The task is to find, among 10 crystals of space group P-42_1m, a crystal with a refractive index of 2.14, give or take 0.02. Calculations with PBEsol, carried out in VASP, are made for one candidate after another. Earlier calculations give the minimum direct gap of each candidate, and these values are listed in the table below.

```
candidate  minimum direct gap (eV)
MgS3                          1.77
TiGeO4                        1.44
HfTiO4                        2.45
HfSnO4                        2.55
HfGeO4                        2.51
BeS3                          1.97
HfSiO4                        3.06
ZrGeO4                        2.52
ZrHfO4                        3.75
MgTaNbO6                      2.46
```

Since earlier results for crystals of space group P-42_1m show that a larger minimum direct gap mostly goes with a lower refractive index, the minimum direct gap of each candidate serves as a guide in choosing which one to try.

Taking HfSiO4 first, we obtain 2.09.

Because the last value is too low, the next candidate should have a smaller minimum direct gap. HfSnO4, at 2.55 eV, is chosen and yields 2.14.

The target is met by HfSnO4, at 2.14. This took two runs.